Calculations with PBEsol in the unnamed code, done for one candidate at a time, are used to find which of 15 crystals of space group P-6m2 that contain carbon has an elastic constant C12 of 227.91 GPa, within 7.00 GPa. Known values of mean nearest-neighbour distance, from earlier calculations, are collected in the table below for all candidates.

| candidate | mean nearest-neighbour distance (Å) |
|---|---|
| NbMoSiC | 2.267 |
| Nb4VC2N3 | 2.181 |
| LiIn2TlC2 | 2.214 |
| NbAlWC | 2.298 |
| Mo2GeC | 2.296 |
| HfAlWC | 2.334 |
| Ta2W3C5 | 2.196 |
| NaIn2TlC2 | 2.502 |
| TiTa2CN2 | 2.191 |
| Ta2WCN2 | 2.183 |
| Nb6AlSiC4 | 2.281 |
| WMo2C3 | 2.183 |
| Nb2MoCN2 | 2.185 |
| KIn2TlC2 | 2.549 |
| Nb4WC2N3 | 2.206 |

Earlier results for crystals of space group P-6m2 that contain carbon show that those with a larger mean nearest-neighbour distance mostly have a lower elastic constant C12. This guides the choice of candidates. Starting with Ta2WCN2, the calculation gives 262.51 GPa. For LiIn2TlC2, chosen for its larger mean nearest-neighbour distance of 2.214 Å after a result that was too high, the calculation gives 39.05 GPa. From a linear estimate through the last two results, the target lies near a mean nearest-neighbour distance of 2.188 Å. The closest remaining candidate is TiTa2CN2, at 2.191 Å, which gives 198.25 GPa. Next is Nb2MoCN2, with a mean nearest-neighbour distance of 2.185 Å, closest among the remaining candidates to the estimate of 2.187 Å from a straight line through the last two results. It gives 230.24 GPa. This is the crystal that was looked for, and the search ends here.